# Matching a set effective hole mass: survey of crystals that contain cadmium

We require a crystal, from 9 crystals that contain cadmium, whose effective hole mass is 0.4 mₑ (tolerance 0.1 mₑ). Each candidate is calculated in turn with VASP at the MS2 level. The geometries used here are those obtained from an earlier relaxation with r2SCAN. Previous calculations provide the band gap for each candidate, as follows.

```
candidate     structure  band gap (eV)
Cd6SeS5              Cm          1.340
Cd12TeSeS10          P1          1.090
K4CdP2             R-3m          1.161
Cd6Te4SeS          C222          0.819
MgCd6Te6Se           Cm          1.090
Mg5Cd2Se7          Immm          0.686
Cd6HgTe6Se           Cm          0.590
MgAl2Ga2CdO8       Imm2          3.054
ZnCd6Te6Se           Cm          0.910
```

Earlier results for crystals that contain cadmium show that those with a larger band gap mostly have a larger effective hole mass. This guides the choice of candidates.

We began with ZnCd6Te6Se, which gives 0.2 mₑ. Next comes Cd12TeSeS10, chosen for its larger band gap of 1.090 eV because the last result was too low, and it yields 0.4 mₑ. That identifies the crystal sought. The search is complete after two runs.